Matching a wanted shear modulus among crystals of space group P4/mmm

The question is which of 14 crystals of space group P4/mmm reaches a shear modulus of 107 GPa, within 4 GPa. We answer it by calculating one candidate after the other with PBE in VASP.

For each candidate, the table lists the mean nearest-neighbour distance from earlier calculations.

| candidate | mean nearest-neighbour distance (Å) |
|---|---|
| Al3NiAg2 | 2.6621 |
| TaWC2 | 2.2100 |
| RbNaTa2O6 | 2.1661 |
| CuAgCl2 | 2.7020 |
| Cs2HgPbF6 | 2.5376 |
| Cs2SnPbCl6 | 3.0581 |
| NbCoRu2 | 2.6964 |
| YPbPSe | 2.9592 |
| NaLiTa2O6 | 2.1470 |
| TiTaAl5Co | 2.6872 |
| Fe3Co2Ni | 2.4574 |
| CuAu | 2.7400 |
| KNaAu2 | 3.1560 |
| Li4PbSe2I2 | 2.7002 |

We let earlier results for crystals of space group P4/mmm guide the choice. In those, a larger mean nearest-neighbour distance mostly came with a lower shear modulus.

Starting with Cs2SnPbCl6, we obtain 10 GPa.

The result is below the target. We therefore try Cs2HgPbF6, with a smaller mean nearest-neighbour distance of 2.5376 Å, and obtain 16 GPa.

This is too low, so we turn to a crystal with a smaller mean nearest-neighbour distance: NaLiTa2O6, whose mean nearest-neighbour distance is 2.1470 Å. It gives 106 GPa.

The search is finished, since this crystal comes close enough to 107 GPa. It took three runs.